The task: find one of 10 crystals of space group R-3 that contain oxygen whose elastic constant C11 is 166 GPa, within 5 GPa. We calculate candidates one by one with MACE-MPA-0 in MACE. Earlier work gives us the volume per atom for all candidates. The table collects them.

| candidate | volume per atom (Å³) |
|---|---|
| ScAlBi2O6 | 12.8 |
| Sr2YRuO6 | 14.2 |
| AlInO3 | 10.8 |
| BaSnO3 | 16.9 |
| FeNiSi2O6 | 11.1 |
| FeNiC2O6 | 9.7 |
| FeNiGe2O6 | 11.4 |
| Sc2AlBiO6 | 12.6 |
| Li2ReMoO6 | 11.0 |
| MgTiO3 | 10.6 |

For crystals of space group R-3 that contain oxygen, earlier results link the two properties: when the volume per atom is larger, the elastic constant C11 is mostly lower. We choose candidates with this in mind.

1. The search begins with FeNiGe2O6, at an elastic constant C11 of 297 GPa.
2. The result lies above the target. The next candidate needs a larger volume per atom. We take BaSnO3 (16.9 Å³) and get 166 GPa.

That matches the target of 166 GPa, and we stop here after two runs.